We want to find the biaxial strain in the (11-20) plane at which ZnS (P6_3mc) has an in-plane stress of 1.7 GPa, give or take 0.3 GPa. The runs use MACE-MPA-0 in MACE 0.3.16. Only the following settings are available for runs: -2.4, -1.2, +1.2 and +2.4 %.

The first run, at −2.4 %, gives −2.9 GPa.

Running −1.2 % next gives −1.5 GPa. This setting was chosen because the value was too low and more stretching needs more tensile stress.

Going by a straight line through the two latest results, the target should be at roughly +1.5 %. So we take +1.2 %, the nearest available, and obtain 1.5 GPa.

That is close enough to 1.7 GPa, and the search ends after three runs.

The runs described above are collected below in the order they were made.

\begin{tabular}{lr}
\hline
strain (\%) & in-plane stress (GPa) \\
\hline
-2.4 & -2.9 \\
-1.2 & -1.5 \\
1.2 & 1.5 \\
\hline
\end{tabular}